Search for the pressure that gives WMoTe2Se2 (P3m1) a target lattice parameter a

At which pressure does WMoTe2Se2 (P3m1) have a lattice parameter a of 3.3747 Å? A deviation of up to 0.0010 Å is accepted. The search uses PBE+D3(BJ) calculations run in GPAW 26.7.0. Only the settings 0, 0.5, 1 and 1.5 GPa are available for runs.

At 0 GPa, the first run gives 3.3809 Å. The current value is too high. It is known that pressure usually shortens the lattice parameters. The next setting is chosen on that basis. The run uses 0.5 GPa. It gives 3.3740 Å.

At 0.5 GPa the value is 3.3740 Å. This is close enough to 3.3747 Å. In total, two runs were made. The exact target of 3.3747 Å corresponds to about 0.449 GPa. This follows from interpolation between runs.